For ZnSnTe2 (R-3m), the aim is to find the pressure at which the mean nearest-neighbour distance becomes 2.895 Å, within 0.003 Å. This was done with PBEsol, using VASP 6.6.1. Keep in mind that we can run it at 0, 1, 2, 3 and 4 GPa, and at no other setting.

The first setting tried was 0 GPa, and it gave 2.929 Å. The value so far is too high. Since pressure usually brings the atoms closer together, the next setting belongs on the side that corrects this, so I tried 2 GPa, which gives 2.895 Å. This result is close enough to 2.895 Å, so no further runs are needed. The search took two runs in total.